Which of the point defects in crystals that contain molybdenum reaches a target change in volume per atom

Among 13 point defects in crystals that contain molybdenum, we look for a change in volume per atom of -0.57 % within 0.07 %, computing each candidate with PET-MAD-S 1.6+D3(BJ) in UPET.

Earlier calculations give the distance to the site's neighbours for every candidate, as the following table shows.

```
candidate	crystal structure	defect	mean distance to neighbours (Å)
MoSeS	R3m	Br-doped, −3% biaxial strain in the (0001) plane, cell of 36 atoms	2.569
WMoTe2S2	P3m1	Se-doped, cell of 24 atoms	2.546
Mo2TeSe3	P3m1	As-doped, −3% biaxial strain in the (0001) plane, cell of 24 atoms	2.537
Mo4Te3Se2S3	Cm	Bi-doped, cell of 24 atoms	2.860
Mo4Se3S5	P3m1	20% As	2.598
MoTeSe	P-6m2	Bi-doped, cell of 24 atoms	2.857
MoS2	P6_3/mmc	As-doped, cell of 24 atoms	2.552
W3MoTe8	Pmm2	Bi-doped, cell of 24 atoms	2.853
Mo2TeSe2S	P3m1	Cl-doped, +1.6% biaxial strain in the (0001) plane, cell of 24 atoms	2.468
MoTeS	P-3m1	Sb-doped, cell of 24 atoms	2.762
WMoS4	P-6m2	25% V	2.358
MoSe2	R3m	As-doped, cell of 36 atoms	2.544
Mo4Se7S	P3m1	Cl-doped, cell of 36 atoms	2.505
```

For point defects in crystals that contain molybdenum, earlier results link a larger distance to the site's neighbours with a larger change in volume per atom in most cases. The next choice relies on this. We start with Mo4Se3S5 with 20% As. The calculation gives 1.36 %. Since the result is too high, we go to a smaller distance to the site's neighbours: WMoS4 with 25% V, at 2.358 Å, gives -0.60 %. The result lies within the tolerance. We take this crystal as the answer and end the search.